Calculations with GFN1-xTB in tblite 0.8.0 were made to find at which biaxial strain in the (0001) plane the minimum direct gap of SiGe (P3m1) would come to 0.45 eV, with a tolerance of 0.01 eV. No settings other than -0.8, 0, +0.8 and +1.6 % could be used for the runs.

At 0 %, the first calculation yielded 0.42 eV. As the result lay below the target and the direction was not yet known, a second run was made at +1.6 %. This gave 0.32 eV. A linear estimate from the last two runs placed the target near -0.48 %. The run was made at the nearest available setting, -0.8 %, and gave 0.45 eV. Since the value was within the tolerance, the search concluded, having required three runs in all.